### Finding a wanted maximum zone-centre phonon frequency without LO shift among crystals that contain silicon

Which of 13 crystals that contain silicon reaches a maximum zone-centre phonon frequency without LO shift of 296.48 cm⁻¹, within 30.00 cm⁻¹? PBE calculations in VASP test one candidate at a time.

From earlier calculations, the candidates have the following mean nearest-neighbour distances:

```
candidate   structure  mean nearest-neighbour distance (Å)
SiGeO4        P-42_1m                                 1.80
SiSn3            P3m1                                 2.71
ZrHfSi2O8        C222                                 1.84
Ru4Si3Ge           R3                                 2.41
NiSi2        fluorite                                 2.36
CdSiN2           P3m1                                 1.85
IrSi            P2_13                                 2.48
NiPtSi          I-4m2                                 2.40
Si3CO8           Cmmm                                 1.69
SiS2            I-42d                                 2.15
TiSiO4           R-3m                                 1.70
TiWSi2          P-6m2                                 2.59
Zr2NiPtSi4         Pm                                 2.53
```

Since a larger mean nearest-neighbour distance has mostly meant a lower maximum zone-centre phonon frequency without LO shift for crystals that contain silicon in earlier results, the next candidate is picked by its mean nearest-neighbour distance. First up is TiSiO4, at 1102.60 cm⁻¹. The result is too high. Next comes SiSn3, whose mean nearest-neighbour distance is larger (2.71 Å). It gives 311.60 cm⁻¹. With this result the search has found its crystal, after two runs.